Calculations with PBEsol in VASP are used to determine the biaxial strain in the (001) plane at which YNiC2 (Amm2) has a density of 6.189 g/cm³, within 0.010 g/cm³. Runs can be carried out at -3, -2, -1 and 0 %, and at no other settings.

The first run, at 0 %, gives 6.030 g/cm³. As the result is too low and stretching a crystal usually lowers its density, the search moves to -2 %. That run gives 6.184 g/cm³. This lies within the tolerance, and the search ends.